Matching a required Young's modulus within a set of crystals of space group Pmc2_1

The objective was a Young's modulus of 181.77 GPa, within 8.00 GPa, from one of 12 crystals of space group Pmc2_1. Candidates were calculated one after another in UPET with PET-OMat-S. Earlier calculations had given the following values of volume per atom for the candidates.

| candidate | volume per atom (Å³) |
|---|---|
| NiPdSn2 | 18.457 |
| TaVGe4 | 16.410 |
| VMoGe4 | 15.805 |
| Al2SbAs | 26.711 |
| TiVCo2Si2 | 12.522 |
| Mo2AsP | 15.563 |
| ZnCdSe2 | 26.622 |
| MgZnSe2 | 25.302 |
| NiRuSi2 | 12.913 |
| PtIrSi2 | 14.903 |
| PdPtSi2 | 15.206 |
| Ta2NbN3 | 11.645 |

Previous results for crystals of space group Pmc2_1 had shown that a larger volume per atom was mostly accompanied by a lower Young's modulus, and the next pick was based on this.

A first calculation for ZnCdSe2 returned 51.82 GPa. To bring the value up, a smaller volume per atom was needed. NiPdSn2, at 18.457 Å³, was calculated and returned 85.16 GPa. The value was below the target. NiRuSi2 followed, with a smaller volume per atom of 12.913 Å³, and yielded 260.41 GPa. By linear estimate, the target corresponded to a volume per atom of about 15.401 Å³. Mo2AsP was the closest remaining match at 15.563 Å³ and gave 213.45 GPa. The last two results, joined by a straight line, indicated a volume per atom of roughly 17.351 Å³. The next candidate was TaVGe4 (16.410 Å³), giving 204.48 GPa. The search ended without a match. Based on the results so far and the rule that guided the search, the wanted crystal was expected to have a volume per atom between 16.410 Å³ and 18.457 Å³, but none of the untried candidates fell in that range. The closest result was that of TaVGe4, at 204.48 GPa.